The aim is to find the thickness of a film with (010) faces at which the electron affinity of NaHO (P2_1/m) reaches 1.377 eV, within 0.010 eV. This is determined by a series of HSE06@PBE calculations in GPAW 26.7.0. All structures were first relaxed using r2SCAN, and the present calculations were performed on these relaxed structures. Within this study, a crystal can be evaluated at 5.1, 8.4, 11.8 and 15.2 Å only.

The first run, at 5.1 Å, gives 1.550 eV. The initial calculation was made at an extreme setting and produced a value above the target. This leaves only settings on one side, and the search proceeds to 11.8 Å, for which the result is 1.311 eV. Since the target falls between the values obtained at 5.1 Å and 11.8 Å, an intermediate setting, 8.4 Å, is chosen next. This yields 1.378 eV. With this result inside the tolerance, the search is complete after three runs.